The aim is to find which of 15 crystals that contain selenium has an elastic constant C44 of 46.1 GPa, within 1.0 GPa. The elastic constant C44 is calculated with PET-MAD-S 1.6 in UPET, one candidate at a time. The table below gives the volume per atom of each candidate, taken from earlier calculations.

```
candidate,volume per atom (Å³)
K6NbAsSe8 (R3),32.1
Cd3PtTeSe3 (P4/mmm),22.8
Ge3Se2S (P-3m1),21.6
ZnSnSeS (P4/mmm),21.7
Hg5Te2Se2S (R3m),31.3
SnPb3SeS3 (Pm-3m),27.0
InCuSeS (R3m),22.6
CdSe2 (Pa-3),24.8
LiAl2AgSe4 (I-4),23.9
Zn4CdSeS4 (R3m),21.3
Li2CdSiSe4 (I-4),24.3
Mg3Zn4CdSe8 (P3m1),24.8
SnSe2 (Fd-3m),27.0
GeSe (rock salt),22.4
Zn4SeS3 (P-43m),20.4
```

Previous work on crystals that contain selenium indicates that a larger volume per atom usually accompanies a lower elastic constant C44. This relation helps decide which candidate to try next.

The first calculation, for ZnSnSeS, yields an elastic constant C44 of 20.9 GPa. Since the last result is too low, Zn4CdSeS4 is chosen next for its smaller volume per atom of 21.3 Å³. The calculation gives 23.2 GPa. The result lies below the target, so the next choice is Zn4SeS3, with a smaller volume per atom of 20.4 Å³. This gives 45.5 GPa. This crystal is therefore the one that was looked for, and the search ends here.